The goal is a minimum direct gap of 5.65 eV for Mg2ZnO3 (I4/mmm), within 0.02 eV. We change the biaxial strain in the (001) plane and calculate the minimum direct gap with PBE0@PBE, using GPAW. The structures used here come from an earlier relaxation with PBEsol, which is another method. The available settings are -1.6, -0.8, 0, +0.8 and +1.6 %. No other values can be used.

The first run is at 0 %. It gives 5.78 eV.

The value is too high. We do not yet know the direction. A second run at -1.6 % gives 5.89 eV.

A straight line through the last two runs reaches the target at about +1.89 %. The nearest available setting is +1.6 %. It gives 5.62 eV.

Between 0 % and +1.6 % the target must be crossed. So the next run is at +0.8 %. This gives 5.70 eV.

Settings +0.8 % and +1.6 % sit next to each other. The target 5.65 eV falls between their results. Neither is close enough. The nearer one is +1.6 %, with 5.62 eV. Drawing a line between them, we reach the target at about +1.30 %.